Which of 12 crystals that contain antimony has a transverse speed of sound of 2.437 km/s, within 0.090 km/s? We calculate the transverse speed of sound with PET-OMAD-S in UPET 0.3.1, one candidate at a time.

Here are the values of volume per atom for the candidates, known from earlier calculations.

<table>
<tr><th>candidate</th><th>structure</th><th>volume per atom (Å³)</th></tr>
<tr><td>AlIn2BSb4</td><td>Cm</td><td>28.4</td></tr>
<tr><td>ScPdSb</td><td>half-Heusler</td><td>20.8</td></tr>
<tr><td>VRh12Sb3</td><td>Im-3m</td><td>14.5</td></tr>
<tr><td>Al2B4Sb2As3P</td><td>Cm</td><td>17.7</td></tr>
<tr><td>Li2NbSbO6</td><td>R-3</td><td>10.5</td></tr>
<tr><td>AlGa2InSbAs3</td><td>Cm</td><td>25.5</td></tr>
<tr><td>Bi3Sb2Te5</td><td>R-3m</td><td>31.1</td></tr>
<tr><td>AlIn7Sb3As2P3</td><td>Pm</td><td>28.6</td></tr>
<tr><td>Ga3SbPN</td><td>P3m1</td><td>19.4</td></tr>
<tr><td>Ag6SbPS6</td><td>R3</td><td>20.7</td></tr>
<tr><td>Li2YSbTe4</td><td>P2/m</td><td>27.5</td></tr>
<tr><td>Li2YSbTe3Se</td><td>Pm</td><td>26.3</td></tr>
</table>

Earlier results for crystals that contain antimony show that those with a larger volume per atom mostly have a lower transverse speed of sound. We use this to guide the choice among the candidates.

Our first calculation is for Al2B4Sb2As3P, with a result of 3.490 km/s. We are too high, which points to a crystal with a larger volume per atom. With 25.5 Å³, AlGa2InSbAs3 fits, and it gives 2.441 km/s. This is the crystal that meets the target, found after two runs.